## Finding the biaxial strain in the (0001) plane that gives ScGe2SbTe5 (P3m1) a target strain normal to the plane

We determine the biaxial strain in the (0001) plane at which ScGe2SbTe5 (P3m1) has a strain normal to the plane of -1.69 %. The tolerance is 0.20 %. Calculations use r2SCAN+rVV10 as implemented in VASP 6.6.1. Calculations are available only at -2, -1, +1 and +2 %.

Our first run uses -2 % and returns 1.48 %. The current result is too high. It is known that a crystal that is stretched in a plane usually gets thinner across it. This points to -1 %, which yields 0.72 %. Fitting a straight line to the last two points gives roughly +2.2 %. The nearest setting we can use is +2 %. It returns -1.62 %. The target, -1.69 %, is thus met within the tolerance. In total the search took three runs.